Picking one of the crystals that contain bismuth by its longitudinal speed of sound

The question was which of 12 crystals that contain bismuth had a longitudinal speed of sound of 5.093 km/s, within 0.100 km/s. We calculated the longitudinal speed of sound one candidate at a time, with PBEsol in VASP.

Earlier work had computed the volume per atom for all candidates. The values follow.

```
candidate	structure	volume per atom (Å³)
TlBiS2	R-3m	26.139
NbVBi2O8	I-4m2	14.907
LiBiO3	R-3c	11.993
RbZnBi	P4/nmm	32.164
Al3GaBiSb3	Pmm2	29.763
CsBi	P4/mmm	38.015
YPdBi	half-Heusler	24.246
Ca3BiN	Pm-3m	22.811
GaIn2Bi2P	I-4m2	31.349
In4BiP3	I-42m	28.065
SrBiSbO6	P312	15.284
Bi2SO2	P-3m1	18.196
```

Among crystals that contain bismuth, a larger volume per atom had mostly gone with a lower longitudinal speed of sound in earlier results. We used this to choose. We started with CsBi. It gave 2.629 km/s. The value fell short, so we moved to a smaller volume per atom. Bi2SO2, at 18.196 Å³, gave 4.338 km/s. The result was below the target. We chose LiBiO3, whose volume per atom was smaller at 11.993 Å³. It gave 5.250 km/s. Fitting a straight line to the last two results gave a volume per atom of about 13.061 Å³. The next run was on NbVBi2O8, with 14.907 Å³. The value was 5.117 km/s. The crystal matched the target. We stopped here.